The aim is to find the biaxial strain in the (001) plane that brings the mean nearest-neighbour distance of Si2GeSn3N8 (Pm) to 1.845 Å, to within 0.001 Å. Calculations use MACE-MPA-0 in MACE. Any run has to use one of -1.5, 0, +1.5 and +3 %.

At 0 %, the first result is 1.838 Å. So far the result is too low. Given that stretching a crystal usually moves its atoms apart, +1.5 % is the natural next step, and it gives 1.845 Å. This lies within the tolerance of the target, so the search ends after two runs.